Which biaxial strain in the (0001) plane gives TiZn2 (P6_3/mmc) the wanted volume per atom

I looked for the biaxial strain in the (0001) plane at which the volume per atom of TiZn2 (P6_3/mmc) comes to 14.001 Å³, within 0.060 Å³, using PBEsol in VASP 6.6.1. The available settings for runs are -3, -1.5, 0, +1.5 and +3 %, and no others.

The first run, at 0 %, gives 14.401 Å³. The value so far is too high. Since stretching a crystal usually gives it more volume, the next run was -1.5 %, which gave 14.104 Å³. The value moved toward the target but did not reach it. At -3 %, further along, it is 13.816 Å³. There is no setting that meets 14.001 Å³ within the tolerance. The results for the neighbouring settings -3 % and -1.5 % lie on either side of it, and neither is close enough. -1.5 % is the closer one, at 14.104 Å³. Joining the two results with a straight line gives about -2.0 % for the target.